The question is which of 13 crystals of space group Cmc2_1 that contain oxygen has a bulk modulus of 114.57 GPa, within 3.00 GPa. I calculate the bulk modulus with SevenNet-l3i5 in SevenNet, one candidate at a time. Earlier calculations give the formation energy for each candidate, listed below.

\begin{tabular}{lr}
\hline
candidate & formation energy (eV/atom) \\
\hline
Si2P2O & -0.7581 \\
LuTaO4 & -3.1983 \\
In4CO4 & -0.9404 \\
MgTiSnO5 & -2.4134 \\
Ca2Nb2O7 & -2.8334 \\
Li4SnS3O & -1.2101 \\
Ga4CO4 & -1.3322 \\
Li2SiO3 & -2.5351 \\
La2SeSO2 & -2.6414 \\
La2Hf2O7 & -3.5384 \\
Cu2SiO3 & -1.4542 \\
SiAs2O5 & -1.6961 \\
Li4ZrS3O & -1.6016 \\
\hline
\end{tabular}

For crystals of space group Cmc2_1 that contain oxygen, earlier results show the bulk modulus mostly falling as the formation energy rises. I use this to pick the next candidate. First comes Li2SiO3. Its bulk modulus is 72.59 GPa. The value is too low. Next is La2Hf2O7, with a lower formation energy of -3.5384 eV/atom, and it gives 112.62 GPa. This lies within the tolerance, so the search ends with this crystal after two runs.